# Screening crystals that contain antimony for a chosen maximum zone-centre phonon frequency without LO shift

We are looking among 11 crystals that contain antimony for one with a maximum zone-centre phonon frequency without LO shift of 1594.5 cm⁻¹, give or take 30.0 cm⁻¹. Each candidate is calculated separately with PET-OMat-S in UPET. The mean atomic mass of each candidate is already known and listed here.

```
candidate	structure	mean atomic mass (u)
Ca2SbBr	P-6m2	70
Al2InSb5N8	I-4m2	56
Ga5InSb5N	Pmm2	91
Ga3InBSb5	R3m	94
Al6SbN5	Cm	29
TaAl2SbO8	Cm	40
Na2SbH2Cl	Pm	34
B7Sb2As2P3	R3m	40
GaAg3Pd3Sb	R3m	104
Al2Ga2SbN3	Pm	45
Ta2AgSb3	P-4m2	139
```

For crystals that contain antimony, earlier results point to a pattern: when the mean atomic mass is higher, the maximum zone-centre phonon frequency without LO shift is mostly lower. We choose candidates with that in mind.

For Al2InSb5N8, the first candidate, the maximum zone-centre phonon frequency without LO shift is 619.9 cm⁻¹. Since that is too low, we choose Na2SbH2Cl, with a lower mean atomic mass of 34 u, and obtain 1608.4 cm⁻¹. The search stops with this crystal, since it is the one we were looking for.